The question here is at which biaxial strain in the (001) plane the volume per atom of BaSr2Hf4PbO12 (I4/mmm) reaches 14.480 Å³, within 0.020 Å³. We answer it with PET-OMat-S calculations in UPET 0.3.1. Only the following settings are available for runs: -0.5, 0, +0.5 and +1 %.

The first run, at 0 %, gives 14.375 Å³. The current result is too low. It is known that stretching a crystal usually gives it more volume, so the search continues with +0.5 %. This gives 14.484 Å³. This meets the target within the tolerance. The search took two runs in total. Exactly 14.480 Å³ would correspond to about +0.482 %, going by interpolation between the runs.